### Tuning the mean nearest-neighbour distance of Co3NiSi8 (R-3m) by varying the strain along [1-100] under uniaxial stress

The question was at which strain along [1-100] under uniaxial stress Co3NiSi8 (R-3m) would have a mean nearest-neighbour distance of 2.3014 Å, to within 0.0006 Å. Calculations with PBE in VASP were used to answer it. We were able to run the calculations at -3, -2, -1 and 0 % and at no other settings.

The search began at -3 %, with a result of 2.2933 Å.

At this point the value was too low. From physics, stretching a crystal usually moves its atoms apart. Following this, -2 % was run next and gave 2.2971 Å.

A linear estimate from the last two runs put the target at about -0.9 %. The closest setting available was -1 %, and the run there gave 2.2997 Å.

The last two runs, joined by a straight line, pointed to about -0.3 %. Since the nearest available setting was 0 %, the run was made there. It gave 2.3026 Å.

In the end no available setting worked. The target, 2.3014 Å, was between the values from -1 % and 0 %, and both missed the tolerance. The best of these was 0 % at 2.3026 Å. A linear fit between the two results suggested about -0.4 %.